Which of 13 crystals of space group Pm-3m has a Debye temperature of 202.8 K, within 10.0 K? The Debye temperature was calculated for one candidate at a time with PBEsol in Quantum ESPRESSO 7.5.

For every candidate, the mean atomic mass is known beforehand and given below.

```json
[
  {"candidate": "Sc3InN4", "mean atomic mass (u)": 38.21},
  {"candidate": "Ba3SrCl8", "mean atomic mass (u)": 65.27},
  {"candidate": "Ba3GeSe4", "mean atomic mass (u)": 100.06},
  {"candidate": "K3AgBr4", "mean atomic mass (u)": 68.10},
  {"candidate": "Sc3PbSe4", "mean atomic mass (u)": 82.24},
  {"candidate": "Na8SeS3", "mean atomic mass (u)": 29.92},
  {"candidate": "Rb3NaBr4", "mean atomic mass (u)": 74.88},
  {"candidate": "ScPb3Se4", "mean atomic mass (u)": 122.80},
  {"candidate": "KNa3H4", "mean atomic mass (u)": 14.01},
  {"candidate": "Ca3GeSe4", "mean atomic mass (u)": 63.59},
  {"candidate": "Sr3GeSe4", "mean atomic mass (u)": 81.42},
  {"candidate": "Li4HCl3", "mean atomic mass (u)": 16.89},
  {"candidate": "K4Cl3F", "mean atomic mass (u)": 35.22}
]
```

Among crystals of space group Pm-3m, a higher mean atomic mass has in earlier results mostly gone together with a lower Debye temperature, and the search makes use of this. A first calculation on K4Cl3F yields 251.9 K. The value lies above the target. Sc3InN4, whose mean atomic mass is higher at 38.21 u, is therefore calculated next and gives 736.5 K. Against the rule of thumb, Sc3InN4 takes the result further from the target. This indicates that the mean atomic mass does not account for everything, and the search is continued. To lower the result, a candidate with a higher mean atomic mass is needed. Ba3GeSe4, at 100.06 u, gives 216.0 K. As the result exceeds the target, the search moves to a higher mean atomic mass. The next candidate, ScPb3Se4 (122.80 u), yields 198.0 K. The result falls within the tolerance, so this crystal is the one that was looked for, and the search ends after four runs.